The pressure is sought at which CoPSe3 (R-3) has a volume per atom of 18.86 Å³, within 0.10 Å³, using calculations with rev-vdW-DF2 in VASP. Calculations are available only at 0, 2, 4 and 8 GPa.

At 0 GPa, the first run yields 19.81 Å³. Since pressure lowers the volume per atom and the present value is too high, 4 GPa is the natural next setting. It yields 18.12 Å³. A straight line through the last two runs reaches the target at about 2.2 GPa. The nearest available setting, 2 GPa, gives 18.81 Å³. This lies within the tolerance, and the search ends after three runs.